Calculations with PBEsol in VASP are used to find the strain along [110] under uniaxial stress at which the maximum zone-centre phonon frequency without LO shift of Na3As (Fm-3m) comes to 179 cm⁻¹, within 1 cm⁻¹. The available runs cover -1.5, -1, -0.5 and 0 % and nothing in between.

The search opens at 0 %, where the result is 176 cm⁻¹. The search began at one boundary of the settings, where the value proved too low. Moving to the only side left, it tries -0.5 % and finds 179 cm⁻¹. With the target reached within the tolerance, no further runs are needed. In total the search took two runs.